Locating a wanted work function among films with (111) faces

To find a work function of 3.934 eV, within 0.060 eV, among 8 films with (111) faces, we evaluate the candidates one at a time with r2SCAN in the unnamed code.

Previous calculations fix the mean nearest-neighbour distance of every candidate. The table below gathers these results.

| candidate | crystal structure | film | mean nearest-neighbour distance (Å) |
|---|---|---|---|
| LaPd3(111) | Cu3Au type | 12.2 Å | 2.9042 |
| TaCo3(111) | Cu3Au type | 8.3 Å | 2.4809 |
| TiPt3(111) | Cu3Au type | 13.5 Å | 2.6589 |
| TiGa3(111) | Cu3Au type | 9.1 Å | 2.7042 |
| NiSi2(111) | fluorite | 15.6 Å | 2.3103 |
| In8Ag3Au(111) | Pm-3m | 7.6 Å | 2.8246 |
| In3Sn(111) | – | 9 Å, Sn at the surface | 3.0541 |
| CeAl3(111) | Cu3Au type | 19.9 Å | 2.9638 |

Earlier results for films with (111) faces show that those with a larger mean nearest-neighbour distance mostly have a smaller work function, and this guides the choice of the next candidate.

The first candidate is CeAl3(111), and its work function is 3.379 eV.

The result falls short of the target. We turn to a crystal with a smaller mean nearest-neighbour distance, TiPt3(111) with 2.6589 Å, and obtain 5.277 eV.

A linear estimate calls for a mean nearest-neighbour distance of about 2.8746 Å. The nearest candidate still untried is LaPd3(111), at 2.9042 Å, and its result is 3.549 eV.

A straight line through the last two results puts the target at a mean nearest-neighbour distance of about 2.8495 Å. Of the candidates left, In8Ag3Au(111) comes nearest with 2.8246 Å, and it gives 4.006 eV.

The search finds no crystal that meets the target. Its rule and the data collected so far limit the mean nearest-neighbour distance of the wanted crystal to the range from 2.8246 Å to 2.9042 Å, but the list of untried candidates contains none in that range. In8Ag3Au(111) gives the nearest value, 4.006 eV.